Which of the 10 crystals that contain copper has a volume per atom within 0.400 Å³ of 21.063 Å³? I calculated the candidates in turn with PBE, using VASP. For guidance, the table gives the known mean atomic mass of every candidate.

| candidate | mean atomic mass (u) |
|---|---|
| YCu (CsCl type) | 76 |
| La2InCu (P4/mmm) | 114 |
| GaCuW2O8 (P2) | 52 |
| Ta2Cu2P3Cl3 (Amm2) | 69 |
| Sr2NiCu3As4 (C222) | 72 |
| ZnCuO2 (P-6m2) | 40 |
| AlCu2Ru (P4/mmm) | 64 |
| AlInCu2O4 (C2/m) | 42 |
| Cu2GeO4 (I4_1/amd) | 38 |
| MgZn2CuO4 (Cm) | 35 |

For crystals that contain copper, previous results indicate that the mean atomic mass and the volume per atom tend to rise together: where the mean atomic mass is higher, the volume per atom is mostly larger as well. This informs the order of candidates.

Starting with MgZn2CuO4, the result is 12.245 Å³.

That is too low, so the next candidate should have a higher mean atomic mass: Sr2NiCu3As4, at 72 u. It gave 19.079 Å³.

A linear estimate from the last two results points to a mean atomic mass near 83 u. The closest remaining candidate is YCu, at 76 u, which gives 21.116 Å³.

This crystal is therefore the one that was sought.